### In search of the right strain along [1-100] under uniaxial stress: the volume per atom of ZrHf4CN4 (R3m)

At which strain along [1-100] under uniaxial stress does the volume per atom of ZrHf4CN4 (R3m) reach 12.08 Å³, within 0.01 Å³? Calculations with PET-OMat-S in UPET are used to answer this question. Within this study, a crystal can be computed at -1.2, 0, +1.2 and +2.4 % only.

An initial run is made at 0 %, and it gives 11.95 Å³. It is well established that stretching a crystal usually gives it more volume. As the current result was too low, the setting +1.2 % was the sensible next choice, and it returned 12.02 Å³.

On a linear estimate from the last two runs, the target lies near +2.2 %. The nearest setting on offer is +2.4 %, with a result of 12.09 Å³. With this result inside the tolerance, the search is complete after three runs.